The task is to find, among 15 crystals of space group R3 that contain oxygen, one with a band gap of 2.4 eV, within 0.2 eV. Candidates are calculated one after another with r2SCAN in VASP 6.6.1. The crystal structures used here had been relaxed beforehand with PBE.

We already have the mean atomic mass for each crystal, as follows.

\begin{tabular}{lr}
\hline
candidate & mean atomic mass (u) \\
\hline
ZrTiNi2O6 & 35.2 \\
TaNbAg2O6 & 58.6 \\
Na3AsH6O7 & 15.4 \\
FeNi2TeO6 & 39.7 \\
Sc2GaInO6 & 37.0 \\
ScAl2GaO6 & 26.5 \\
Sc2TiBiO6 & 44.3 \\
MgTeO & 56.0 \\
Mn2InBiO6 & 53.0 \\
MgCdW2O6 & 60.0 \\
Ti2MnCdO6 & 35.9 \\
Fe3TeO6 & 39.1 \\
Sc2RuBiO6 & 49.6 \\
MgZnGe2O6 & 33.1 \\
ScFeBi2O6 & 61.5 \\
\hline
\end{tabular}

The choice is guided by earlier results for crystals of space group R3 that contain oxygen, in which a higher mean atomic mass mostly goes with a smaller band gap.

The first candidate is MgZnGe2O6, and its band gap comes out as 3.4 eV. Because the last result is too high, the next choice is FeNi2TeO6, a crystal with a higher mean atomic mass (39.7 u). It gives 0.0 eV. From a straight line through the two most recent results, the target corresponds to a mean atomic mass of about 35.0 u. The closest remaining crystal is ZrTiNi2O6 (35.2 u), with a result of 2.3 eV. This matches the target of 2.4 eV within the tolerance, so this crystal is the one we were looking for, found after three runs.